Selection of crystals that contain lead by minimum direct gap

The question addressed here is which of 10 crystals that contain lead has a minimum direct gap of 3.66 eV, within 0.10 eV. The minimum direct gap is calculated for one candidate at a time with B3LYP in the unnamed plane-wave code. The calculations rest on crystal structures obtained beforehand by relaxation with PBEsol.

The following table lists the candidates together with their mean atomic mass, which is already known.

```
candidate	structure	mean atomic mass (u)
ZrAl2PbO6	R32	44.8
PbS	rock salt	119.6
SnPb3Te2Se2	R3m	144.2
ZnPb3Te2Se2	R3m	137.5
PbSe	rock salt	143.1
Ba2Ti3PbO9	P4/mmm	51.3
HgPb3Te3S	Pmm2	154.6
PbTe	rock salt	167.4
CdPb3Te2Se2	R3m	143.4
Zn3PbS4	P3m1	66.4
```

Prior results for crystals that contain lead suggest that the minimum direct gap is mostly smaller where the mean atomic mass is higher, and the search makes use of this relation.

Starting with SnPb3Te2Se2, the calculated minimum direct gap amounts to 1.09 eV.

The value lies below the target. The next candidate is therefore ZrAl2PbO6, with a lower mean atomic mass of 44.8 u, and its calculation yields 4.30 eV.

A linear estimate based on the last two calculations gives a mean atomic mass of approximately 64.6 u. The search continues with Zn3PbS4, whose mean atomic mass of 66.4 u is the nearest available, and obtains 2.38 eV.

The last two results, taken along a straight line, suggest a mean atomic mass near 52.0 u. Among those not yet calculated, Ba2Ti3PbO9 comes closest at 51.3 u. Its result is 3.63 eV.

With this value the search is complete, as this crystal meets the requirement.